Which of these 13 crystals that contain arsenic has a longitudinal speed of sound of 4.9 km/s, within 0.1 km/s? We calculate the longitudinal speed of sound one candidate at a time with PET-MAD-S 1.6 in UPET.

Here is the volume per atom of every candidate, as found in earlier calculations.

```
candidate    structure  volume per atom (Å³)
TaMo3As4         P-6m2                  16.5
GaIn3Sb2As2       Pmm2                  30.1
Li2Be2SbAs       P-6m2                  17.7
Al2In3As2P3         Cm                  24.5
In4SbAsP2        P-42m                  28.5
BaAgAs        P6_3/mmc                  27.8
Hf2AsP        P6_3/mmc                  18.7
CuAg2AsSe4        Aem2                  24.3
Ba2Ag2BiAs       P-3m1                  30.6
In3B5As8            Pm                  19.7
AlGa5As3N3          Pm                  16.3
Ca2Li2AsP         Pmm2                  20.6
Al4SbAs3          Amm2                  24.5
```

Among crystals that contain arsenic, a larger volume per atom has mostly gone with a lower longitudinal speed of sound in earlier results, so that is our guide here.

The search opens with AlGa5As3N3. Its longitudinal speed of sound is 5.8 km/s. The value is too high, so we went for In3B5As8, which has a larger volume per atom of 19.7 Å³. It gives 3.5 km/s. A straight line through the last two results puts the target at a volume per atom of about 17.6 Å³. Of the candidates left, Li2Be2SbAs comes closest, with 17.7 Å³, and it gives 4.9 km/s. This crystal meets the target of 4.9 km/s, which completes the search.